**The volume per atom of crystals that contain copper and a search for a set value**

We search 11 crystals that contain copper for a volume per atom of 9.2 Å³, allowing 0.4 Å³. One candidate at a time is calculated with PBE in VASP.

The following table gives the known mean atomic mass for every candidate.

| candidate | mean atomic mass (u) |
|---|---|
| NbCu2 (cubic Laves) | 73.3 |
| CuI3 (Pm-3n) | 111.1 |
| Cu2Rh (P6/mmm) | 76.7 |
| CuW2 (C2/m) | 143.7 |
| CuMo3 (Fm-3m) | 87.8 |
| CuW (zinc blende) | 123.7 |
| ZrCu (rock salt) | 77.4 |
| Ni2Cu (P-6m2) | 60.3 |
| AlCu5 (P-3m1) | 57.5 |
| Cu2H (I4_1/amd) | 42.7 |
| Cu3O (P4/mmm) | 51.7 |

Earlier results hold a useful trend for crystals that contain copper. Their volumes per atom mostly rise with their mean atomic masses, so a higher mean atomic mass points to a larger volume per atom, and this guides the choice.

For the first candidate, CuW2, the result is 14.9 Å³.

This is too high, so the next candidate has a lower mean atomic mass: CuI3, at 111.1 u. It gives 30.9 Å³.

The result for CuI3 moved away from the target, against the rule of thumb. So the mean atomic mass is not all that counts, and the search goes on. To lower the result, the search moves to a lower mean atomic mass with Cu2H (42.7 u), which gives 8.9 Å³.

This is the crystal sought. It was found after three runs.